**Pressure as a means of setting the lattice parameter c of PdPbS2 (Imma)**

We determine the pressure at which the lattice parameter c of PdPbS2 (Imma) reaches 4.059 Å to within 0.030 Å, using PET-MAD-S 1.6 calculations in UPET. Runs are available exclusively at 0, 2, 4 and 8 GPa, and no intermediate settings were examined.

The search begins at 4 GPa, where the value is 4.275 Å. The present value is too high. Because pressure usually shortens the lattice parameters, the appropriate next setting is 8 GPa, and this yields 4.058 Å. Agreement with 4.059 Å is thus achieved within the tolerance, concluding the search after two runs.